Determination of the biaxial strain in the (001) plane at which Ti2C (Fd-3m) attains a target volume per atom

For Ti2C (Fd-3m), the biaxial strain in the (001) plane giving a volume per atom of 12.649 Å³, with a tolerance of 0.009 Å³, was searched for. The calculations were carried out at the GFN1-xTB level using tblite. For this search, computations are limited to the settings -0.5, 0, +0.5 and +1 %.

The first run, at 0 %, gave 12.707 Å³.

So far the result is too high. It is known that stretching a crystal usually gives it more volume. Accordingly, −0.5 % is chosen as the next setting, and 12.643 Å³ is obtained.

The tolerance is met, and the search is concluded with two runs in total.